A crystal with a chosen volume per atom among crystals of two elements

I ask which of 15 crystals of two elements has a volume per atom of 21.8 Å³, within 0.9 Å³, and calculate the volume per atom for one candidate at a time with vdW-DF in VASP.

The table below gives the known mean atomic mass of all candidates.

| candidate | structure | mean atomic mass (u) |
|---|---|---|
| TiO | WC type | 31.9 |
| GaAs | zinc blende | 72.3 |
| Au2Pb | cubic Laves | 200.4 |
| TaF3 | ReO3 type | 59.5 |
| ScS | rock salt | 38.5 |
| TiC | WC type | 29.9 |
| InAs | wurtzite | 94.9 |
| FeI2 | CdI2 type | 103.2 |
| HgSe | zinc blende | 139.8 |
| InPd | CsCl type | 110.6 |
| ScAl3 | Cu3Au type | 31.5 |
| NiO | rock salt | 37.3 |
| GaAs | wurtzite | 72.3 |
| GaSb | zinc blende | 95.7 |
| GaP | wurtzite | 50.3 |

The choice is guided by a trend seen earlier for crystals of two elements. Where the mean atomic mass is higher, the volume per atom is mostly larger as well.

Beginning with InAs, I get 31.2 Å³.

That is too high, so I turn to a crystal with a lower mean atomic mass: ScS, whose mean atomic mass is 38.5 u. It gives 18.6 Å³.

A straight line through the last two results puts the target at a mean atomic mass of about 52.8 u. Of the candidates left, GaP comes nearest with 50.3 u, and it gives 21.7 Å³.

So this is the crystal the search was meant to find.